The question addressed here is at which biaxial strain in the (010) plane the mean nearest-neighbour distance of Mg2GaAgSe4 (Pmn2_1) comes to 2.525 Å, allowing a deviation of 0.001 Å. Calculations with CHGNet 0.3.0, run in the chgnet package, are used to answer it. The settings available for runs are 0, +1.2, +2.4 and +3.6 %, and each run uses exactly one of them.

Starting at 0 %, the value obtained is 2.509 Å. The value so far was too low, and since stretching a crystal usually moves its atoms apart, the search moved to +1.2 %, which gave 2.512 Å. That step moved toward the target without reaching it. Going further in the same direction, the run at +2.4 % gives 2.518 Å. From a straight line through the previous two points, the target should lie at about +3.8 %. The run at +3.6 %, the closest setting available, returns 2.525 Å. The result falls within the tolerance around the target 2.525 Å, which ended the search after four runs.